Calculations with MACE-MPA-0 in MACE serve to determine the share of Sn replaced by C at which Si3Sn (P3) reaches a lattice parameter a of 6.342 Å, within 0.050 Å. Calculations can be carried out only at the following settings: 0, 33.3, 66.7 and 100 %.

Starting at 33.3 %, the result is 6.708 Å.

Since the value is too high and a single run gives no direction, a second run follows at 66.7 %, giving 6.314 Å.

That result lies within the tolerance, so the search stops here after two runs.

An interpolation between the runs places exactly 6.342 Å at about 64.3 %.